The transverse strain of AlGa6As5P2 (Cm) as a function of strain along [100] under uniaxial stress

Using GFN1-xTB in tblite 0.8.0, we looked for the strain along [100] under uniaxial stress at which the transverse strain of AlGa6As5P2 (Cm) comes to -0.16 %, allowing a deviation of 0.03 %. Calculations are available only at -1, -0.5, +0.5 and +1 %, so the answer is limited to these settings.

The first run, at -1 %, gives 0.34 %.

It is known that a crystal that is stretched in one direction usually shrinks across it. As the value so far is too high, the search turned to -0.5 %, where the result was 0.17 %.

A straight line through the last two runs reaches the target at about +0.47 %. The nearest available setting is +0.5 %, which gives -0.16 %.

That settles it: +0.5 % gives -0.16 %, which meets the target.